**Selection by work function within a set of single layers**

Among 9 single layers, which one has a work function of 5.560 eV? The tolerance is 0.040 eV. Candidates are calculated one after another with MS2 in GPAW. The table below gives the mean nearest-neighbour distance of each candidate, taken from earlier calculations.

```
candidate  mean nearest-neighbour distance (Å)
TlGeTe                                   2.677
FeCl2                                    2.464
SnTe2                                    2.923
Ta2SiSe2                                 2.550
FeI2                                     2.812
AlSb                                     2.783
FeBr2                                    2.612
TaTe2                                    2.772
TaSe2                                    2.589
```

Earlier results indicate a rule for single layers. Those with a larger mean nearest-neighbour distance mostly show a smaller work function. The search relies on this rule.

1. The first candidate is FeI2. Its work function comes out as 5.179 eV.
2. The value is below the target. The next candidate needs a smaller mean nearest-neighbour distance. FeBr2 has 2.612 Å and gives 5.380 eV.
3. The result falls short of the target. So we choose Ta2SiSe2, whose mean nearest-neighbour distance is smaller at 2.550 Å. Its result is 4.882 eV.
4. For Ta2SiSe2, the result went the wrong way. The mean nearest-neighbour distance alone does not determine the outcome. Since the value is below the target, a candidate with a smaller mean nearest-neighbour distance is chosen: FeCl2, at 2.464 Å. Its result is 5.563 eV.

This is the crystal that was looked for. No further candidates need to be checked.